The task is to find, among 10 crystals that contain oxygen, a crystal whose bulk modulus is 180.4 GPa to within 5.0 GPa. Each candidate is calculated separately using Quantum ESPRESSO 7.5 with vdW-DF3-opt2. Earlier calculations already provide the volume per atom of each candidate. I list these values here.

| candidate | structure | volume per atom (Å³) |
|---|---|---|
| CuO | rock salt | 9.3 |
| ZnO | rock salt | 9.9 |
| La3MgO | Pm-3m | 26.3 |
| ScAlO3 | R3c | 9.9 |
| Y4O | Pm-3m | 23.6 |
| Ca2AuBrO2 | R-3m | 19.6 |
| ZnCuO2 | P4/mmm | 9.6 |
| Y3MgO | Pm-3m | 22.1 |
| Zn3CdO4 | Pm-3m | 10.9 |
| La4O | Pm-3m | 27.5 |

Among crystals that contain oxygen, earlier results show that a larger volume per atom mostly goes with a lower bulk modulus. I let this guide which candidate to try.

The first candidate is ZnCuO2, with a bulk modulus of 187.8 GPa. Above target, so the next candidate is Zn3CdO4, with a larger volume per atom of 10.9 Å³. It gives 164.4 GPa. The value is below the target. I therefore chose ZnO, with its smaller volume per atom of 9.9 Å³, and got 180.2 GPa. This is the crystal I was looking for, so the search ends after three runs.